**Tuning the minimum direct gap of BaZr2PbO6 (P4/mmm) by strain along [001] under uniaxial stress**

This search looks for the strain along [001] under uniaxial stress at which BaZr2PbO6 (P4/mmm) has a minimum direct gap of 3.674 eV, within 0.010 eV. Each run uses RPBE in ABINIT. Before these calculations, all structures had been relaxed with PBEsol. Runs are available only at -1.6, -0.8, 0, +0.8 and +1.6 %.

The search starts at 0 %. The result is 3.574 eV. The value is below the target. The direction is not yet known. A second run at -0.8 % gives 3.625 eV. The last two runs, joined by a straight line, point to about -1.57 %. The next run is at -1.6 %, the nearest setting. It gives 3.676 eV. No further runs are needed. The tolerance is met.